**Finding the biaxial strain in the (0001) plane that gives Zr4HfCN4 (R3m) a chosen strain normal to the plane**

The strain normal to the plane of Zr4HfCN4 (R3m) is to be brought to 1.312 %, within 0.200 %, by a suitable choice of biaxial strain in the (0001) plane. The calculations use PBE in Quantum ESPRESSO. The choice is limited to -3, -1.5, +1.5 and +3 %, since these are the only settings at which runs can be made.

The result of the first run, at +3 %, is -2.061 %.

Here the value is too low, and a crystal that is stretched in a plane usually gets thinner across it. This points to +1.5 % as the next setting, which yields -1.083 %.

The last two results, joined by a straight line, reach the target at about -2.2 %. A run at -1.5 %, the nearest setting, gives 1.178 %.

This meets the target of 1.312 % within the tolerance, and no further runs are needed.